Selection among crystals of two elements by Debye temperature

One of 13 crystals of two elements is to be identified whose Debye temperature comes to 240.6 K, within 10.0 K. The candidates are calculated in turn with PBEsol in VASP.

From earlier calculations, the mean nearest-neighbour distance of the candidates is as follows.

```
candidate   structure  mean nearest-neighbour distance (Å)
PtW              Pmma                                 2.73
Pd5Mo           P-62m                                 2.72
LaPd5          P6/mmm                                 2.73
Bi4S3            R-3m                                 2.87
Si7C             Pmm2                                 2.13
CsAu        CsCl type                                 3.61
Ni3Au      Cu3Au type                                 2.57
KCl         rock salt                                 3.12
Ni2Pd       CdI2 type                                 2.48
InNi3          I4/mmm                                 2.58
InBr        CsCl type                                 3.36
CoAg3      Cu3Au type                                 2.78
LuCd        CsCl type                                 3.13
```

Earlier results for crystals of two elements show that those with a larger mean nearest-neighbour distance mostly have a lower Debye temperature. This guides the choice of the next candidate.

CoAg3 is calculated first and gives 251.9 K.

This is too high, so a crystal with a larger mean nearest-neighbour distance is taken next: KCl, with a mean nearest-neighbour distance of 3.12 Å. It gives 235.3 K.

This crystal is therefore the one sought, and the search ends.